# Tuning the work function of ZrCuSiAs (P4/nmm) by thickness of a film with (100) faces

At which thickness of a film with (100) faces does the work function of ZrCuSiAs (P4/nmm) come to 4.562 eV, within 0.010 eV? Calculations with PBEsol in Quantum ESPRESSO answer this. Runs are available only at the following settings: 3.6, 5.5, 7.3 and 9.1 Å.

At 3.6 Å, the starting point, the result is 4.759 eV. A first run at the edge of the range gave too high a value. There is nothing further out to try, so the search moves inward to 7.3 Å, which yields 4.593 eV.

That moved in the right direction, though not far enough. The next run, at 9.1 Å, gives 4.560 eV. This is close enough to 4.562 eV, so no further runs are needed.